We want the minimum direct gap of ZrO2 (I4_1/amd) at 5.640 eV, within 0.020 eV, and need the biaxial strain in the (110) plane that gets us there. Method: HSE06, program: the unnamed code. The crystal structures were relaxed beforehand with PBEsol. The available settings are limited to -3, -2, -1 and 0 %, and the answer must be sought among these.

At 0 % the first run comes out at 5.809 eV. Since the first run already used an extreme setting and its value was too high, the search can only move one way. -2 % is next and gives 5.680 eV.

The linear estimate says about -2.6 %. We ran the nearest available setting, -3 %, and got 5.601 eV. No setting hits the target. -3 % and -2 % are neighbours and their results bracket 5.640 eV, yet both miss the tolerance. Best of the two is -3 % with 5.601 eV. Interpolating linearly, the target would be reached at about -2.5 %.

Below is the full list of runs described above, kept in run order.

| strain (%) | minimum direct gap (eV) |
|---|---|
| 0 | 5.809 |
| -2 | 5.680 |
| -3 | 5.601 |